### Finding the pressure that gives Al3InAs4 (P-43m) a target volume per atom

At which pressure does the volume per atom of Al3InAs4 (P-43m) reach 23.397 Å³, within 0.090 Å³? Calculations with PBEsol in VASP 6.6.1 answer this. Runs are possible only at 0, 1.5, 3 and 6 GPa.

The search starts at 0 GPa with a result of 24.105 Å³.

So far the value is too high. Given that pressure lowers the volume per atom, 1.5 GPa is run next and produces 23.603 Å³.

The direction was right but the step too short. Going further, to 6 GPa, gives 22.366 Å³.

Since the results at 1.5 GPa and 6 GPa bracket the target, 3 GPa is tried next and gives 23.152 Å³.

Between 1.5 GPa and 3 GPa, two neighbouring settings, the result passes 23.397 Å³ without either run falling within the tolerance. The best available setting is 1.5 GPa, with 23.603 Å³, and a linear estimate puts the target at about 2.2 GPa.